Among 9 crystals of space group Cm that contain nitrogen, one with an effective electron mass of 0.482 mₑ within 0.030 mₑ is sought. The calculations use r2SCAN+rVV10 in the unnamed code, one candidate at a time.

Each candidate's band gap, taken from earlier calculations, appears in the following table.

```
candidate,band gap (eV)
AlGaIn4N6,0.73
AgCNO,2.57
Al3B4N7,3.38
AlGa3PN3,0.40
NaCNO,5.08
CuCNO,2.50
MgZn2Si3N6,1.47
AlGa2BN4,3.34
HfGe5N4O6,1.96
```

Guiding the choice is a rule from earlier results for crystals of space group Cm that contain nitrogen: a larger band gap mostly comes with a larger effective electron mass.

For the first candidate, AlGa2BN4, the effective electron mass comes out at 0.304 mₑ. Since the result is too low, Al3B4N7 is chosen next for its larger band gap of 3.38 eV, and it gives 0.464 mₑ. With this result the crystal that was looked for has been found.